Task: determine the biaxial strain in its plane for which the film height of CoTe2 (single layer) equals 2.916 Å to within 0.006 Å, using PBE calculations in GPAW 26.7.0. Only -1, 0, +1 and +2 % may be used as settings for the runs.

At -1 % the result is 2.950 Å.

The first run, at the outermost setting, gave a value that is too high. With that, the search can only move in one direction. Next comes 0 %, with a result of 2.912 Å.

That is close enough to the target, so we stop here.